Locating the biaxial strain in the (010) plane at which Cs2S3 (Cmc2_1) reaches a target volume per atom

We search for the biaxial strain in the (010) plane at which the volume per atom of Cs2S3 (Cmc2_1) reaches 33.523 Å³ within 0.060 Å³, using PBEsol calculations in GPAW. The available settings are limited to -2, -1, 0, +1 and +2 %.

Our starting point is +1 %, with a result of 33.245 Å³.

So far the result is too low. From physics, stretching a crystal usually gives it more volume. This points to +2 %, and the run gives 33.541 Å³.

The result meets the target of 33.523 Å³ within the tolerance, so the search stops after two runs.

By interpolation, the value would equal 33.523 Å³ at approximately +1.94 %.